### Searching among crystals of two elements for a crystal with a chosen density

The aim is to find which of 10 crystals of two elements has a density of 4.34 g/cm³, within 0.30 g/cm³, calculating one candidate at a time with PBEsol+D3(BJ)+ATM in GPAW. Each candidate comes with a known mean atomic mass, listed here.

| candidate | structure | mean atomic mass (u) |
|---|---|---|
| ZnS | wurtzite | 48.72 |
| TiAl3 | Cu3Au type | 32.20 |
| Nb3In | Pm-3n | 98.38 |
| In2Au | antifluorite | 142.20 |
| Ti3Al | P-6m2 | 42.65 |
| AlRu | CsCl type | 64.03 |
| HfN | rock salt | 96.25 |
| TiRh | CsCl type | 75.39 |
| HfB2 | P6/mmm | 66.70 |
| Cu3Pd | Cu3Au type | 74.26 |

In earlier results for crystals of two elements, mean atomic mass and density mostly rise together: a higher mean atomic mass goes with a higher density. This guides the choice.

Starting with TiAl3, the calculation gives 3.59 g/cm³.

Too low. Next is Ti3Al, whose mean atomic mass of 42.65 u is higher, with a result of 4.44 g/cm³.

With this result the crystal that was looked for has been found.